The search covers 12 crystals of space group C2, with the aim of finding a band gap of 0.6 eV (tolerance 0.1 eV). Candidates were calculated one after another with LDA in GPAW 26.7.0. The calculations used crystal structures that had been relaxed with PBEsol.

Known values of the mean atomic mass for the candidates are as follows.

```
candidate,mean atomic mass (u)
AlGa2In3As6,80
Li2Ga2TeO3,41
Li2Ga2TeS3,47
Li2Ga2TeSe3,65
Cd2Ge2As3P,78
CdHgSnSe2S2,93
CrSiPb,96
Ti2GeO6,29
V2ZnO6,29
Al2BBiO6,37
Nb2ZnCdS7,53
Al2GaIn2N5,42
```

The choice of candidates relied on earlier results for crystals of space group C2, in which the band gap is mostly smaller where the mean atomic mass is higher. Starting with Ti2GeO6, the band gap comes out as 3.8 eV. Too high. Moving to a higher mean atomic mass, the next candidate is CdHgSnSe2S2 (93 u), which yields 0.7 eV. This crystal meets the criterion, and the search stops here.